For PdPtSiGe (Pm), the strain along [001] under uniaxial stress is to be found at which the volume per atom comes to 15.29 Å³, with a tolerance of 0.01 Å³. The runs are done with PBEsol in VASP. No settings other than -2, -1, 0, +1 and +2 % are accessible for the runs.

A first run at -1 % gives 15.33 Å³. It is known that stretching a crystal usually gives it more volume. With the current value too high, the search was therefore moved to -2 %, which gave 15.29 Å³. This result is accepted, as it falls within the tolerance of the target. The search required two runs.